## Identification of a crystal with a prescribed density of states near the Fermi level among crystals that contain nickel

A density of states near the Fermi level of 0.236 states/eV per atom, within 0.020 states/eV per atom, is sought among 8 crystals that contain nickel. For this purpose, the candidates are calculated individually with Quantum ESPRESSO at the r2SCAN level. The crystal structures were relaxed beforehand with PBEsol. The candidates are listed below together with their mean atomic masses, which are known in advance.

\begin{tabular}{lrr}
\hline
candidate & structure & mean atomic mass (u) \\
\hline
Ni2Pd & P-6m2 & 74.6 \\
Ni3Pt2RuSi3 & Amm2 & 83.5 \\
CoNi2PtB4 & Pm & 51.8 \\
MnCoNi2 & Pmmm & 57.8 \\
NiSi & Pnma & 43.4 \\
Co2NiPtSi4 & Pm & 60.5 \\
CoNiSi4 & P4/mmm & 38.3 \\
NiIrSi & half-Heusler & 93.0 \\
\hline
\end{tabular}

Earlier results for crystals that contain nickel show that those with a higher mean atomic mass mostly have a higher density of states near the Fermi level. This was used to guide the choice of candidates.

Starting with NiIrSi, a value of 0.763 states/eV per atom is obtained.

A crystal with a lower mean atomic mass is required because the result lies above the target. Ni2Pd, with a mean atomic mass of 74.6 u, is calculated next and gives 1.788 states/eV per atom.

The result for Ni2Pd departs from the target despite the rule of thumb. Since the mean atomic mass is evidently not all that matters, the search is continued with the remaining candidates. Since the value is too high, the search moves to a lower mean atomic mass. For CoNiSi4, with 38.3 u, 0.176 states/eV per atom is obtained.

The straight line through the latest two results reaches the target near a mean atomic mass of 39.7 u. NiSi, whose mean atomic mass of 43.4 u is the closest of the remaining candidates, is calculated next and gives 0.242 states/eV per atom.

This is within the tolerance of the target, 0.236 states/eV per atom, and this crystal is therefore identified as the one sought. The search ended after four runs.